Sought is a crystal among 9 crystals with the Heusler structure that contain cobalt whose mean nearest-neighbour distance lies within 0.006 Å of 2.475 Å. Calculations use SevenNet-0 in SevenNet, one candidate after another. For all candidates, the mean atomic mass is given below:

```
candidate  mean atomic mass (u)
Al2CoPt                      77
VCo2Si                       49
Al2CoIr                      76
VCo2Ge                       60
FeCo2Ge                      62
MnGaCo2                      61
AlFeCo2                      50
CoW2Mo                      131
VCo2Sn                       72
```

To choose the next candidate, use the trend seen earlier for crystals with the Heusler structure that contain cobalt: those with a higher mean atomic mass mostly have a larger mean nearest-neighbour distance.

For FeCo2Ge, the first candidate, the calculation gives 2.483 Å. To bring the value down, VCo2Ge is taken next, since its mean atomic mass is lower (60 u). The result is 2.502 Å. Against the rule of thumb, VCo2Ge moved the value away from the target. The mean atomic mass alone does not decide, and the search goes on. To bring the value down, AlFeCo2 is taken next, since its mean atomic mass is lower (50 u). The result is 2.470 Å. Match found. The search is complete after three runs.